The aim is to find the biaxial strain in the (010) plane at which the in-plane stress of Ge2Bi2Te5 (Cm) reaches −1.01 GPa, within 0.20 GPa, using PBEsol calculations in VASP. The available settings are -2, -1, +1 and +2 %, and runs at settings in between are not possible.

The search begins at +2 %, which gives 1.33 GPa.

The value so far is too high. Because more stretching needs more tensile stress, the next run uses −1 %, which gives −0.89 GPa. The search is complete after two runs, since the value meets the tolerance.